Among 12 crystals that contain lutetium, one with a density of 7.34 g/cm³, to within 0.10 g/cm³, is sought. Each candidate is calculated in turn with PBE in CP2K. Known values of the mean atomic mass for all candidates are given below.

| candidate | structure | mean atomic mass (u) |
|---|---|---|
| LuTaO4 | C2/m | 70.0 |
| LuAl2GaO6 | R3 | 39.5 |
| LuNbTe2 | P-3m1 | 130.8 |
| Lu2Mg | R32 | 124.7 |
| LuYNi4Si4 | C2/m | 61.1 |
| Lu2InPd2 | P4/mbm | 135.5 |
| LuTaSe4 | P-4m2 | 112.0 |
| LaLuV2O8 | I-4m2 | 45.3 |
| LuYAl2O6 | P-3m1 | 41.4 |
| LuClO | P4/nmm | 75.5 |
| K2LaLuTe4 | C2/m | 112.8 |
| LuNiP | half-Heusler | 88.2 |

The choice among crystals that contain lutetium is guided by earlier results. Within crystals that contain lutetium, a higher mean atomic mass mostly comes with a higher density.

A first calculation for LaLuV2O8 yields 5.24 g/cm³.

Too low, so the search moves to a higher mean atomic mass. LuNiP, with 88.2 u, gives 8.68 g/cm³.

A straight line through the last two results puts the target at a mean atomic mass of about 71.5 u. LuTaO4 comes nearest among those left, at 70.0 u, and gives 7.78 g/cm³.

A linear estimate from the last two results gives a mean atomic mass of about 61.1 u. Of the remaining candidates, LuYNi4Si4 (61.1 u) is closest. It yields 6.83 g/cm³.

Expected range for the mean atomic mass: 61.1 u to 70.0 u, from the results so far and the search rule. Target: 7.34 g/cm³. No untried candidate falls inside this range. Nearest computed value: 7.78 g/cm³, for LuTaO4.